At what biaxial strain in the (11-20) plane does the density of Ni3Au3Sn2 (R-3m) reach 13.29 g/cm³, within 0.01 g/cm³? Calculations with PBEsol in the unnamed plane-wave code were used to find out. Calculations are available only at the following settings: -1.5, -0.75, 0, +0.75 and +1.5 %.

The first run, at 0 %, gives 13.16 g/cm³. The value so far is too low. Since stretching a crystal usually lowers its density, the next setting to try is -1.5 %, which gives 13.29 g/cm³. The search is finished: the result lies within the tolerance, reached in two runs.